We want the biaxial strain in its plane at which CrPSe4 (single layer) has an electron affinity of 5.27 eV, to within 0.01 eV. The runs use PBEsol in VASP 6.6.1. The available settings are 0, +1.5, +3 and +6 %. There are no runs at any other setting.

We start at +3 %. That gives 5.22 eV. Too low, and one run alone gives no direction. At 0 % the result is 5.09 eV. That took us further off. On the other side, at +6 %, the result is 5.27 eV. Inside the tolerance. The search finishes after three runs.